**Adjusting share of F replaced by Cl to reach a chosen density in RbF (rock salt)**

Which share of F replaced by Cl brings the density of RbF (rock salt) to 3.8 g/cm³, within 0.1 g/cm³? Calculations with PBE+D3, done in SIESTA 5.4.2, settle this. The choice of setting is limited to 0, 25, 50 and 75 %.

The search starts at 50 %. The result is 3.0 g/cm³.

Below the target. One point gives no direction. Second run at 75 %: 2.8 g/cm³.

Wrong direction. Next run on the other side, at 0 %: 3.8 g/cm³.

This is close enough. The search stops.